Choosing the strain along [1-100] under uniaxial stress at which Ga2InSbAs2 (P3m1) attains a required density

At which strain along [1-100] under uniaxial stress does the density of Ga2InSbAs2 (P3m1) reach 5.274 g/cm³, to within 0.006 g/cm³? Calculations with PBE+D3(BJ) in SIESTA are used to find out. Calculations can be run only at the following settings: -2.4, -1.2, 0, +1.2 and +2.4 %.

A first calculation at 0 % yields 5.317 g/cm³. The value so far is too high. Since stretching a crystal usually lowers its density, the next setting to try is +1.2 %, which gives 5.287 g/cm³. The direction was right, but the step fell short, so we continue to +2.4 %. The result is 5.259 g/cm³. No available setting meets the tolerance. The neighbouring settings +1.2 % and +2.4 % give results on either side of 5.274 g/cm³, and the closest is +1.2 %, at 5.287 g/cm³. Interpolating linearly between them, the target would be reached at roughly +1.8 %.